## Target electron affinity of ZnCdCl4 (single layer) reached through the biaxial strain in its plane

The aim is an electron affinity of 4.192 eV for ZnCdCl4 (single layer), within 0.020 eV. The biaxial strain in its plane required is searched for with PBE in VASP. Calculations are available for 0, +1.2, +2.4 and +3.6 % only.

The first calculation, at 0 %, results in 3.875 eV. The first run was made at the extreme setting and gave a value that is too low, so only settings on one side remain. The next run, at +1.2 %, gives 3.979 eV. A straight line through the last two runs reaches the target at about +3.7 %. The nearest available setting, +3.6 %, gives 4.195 eV. This result lies within the tolerance, so no further runs are made.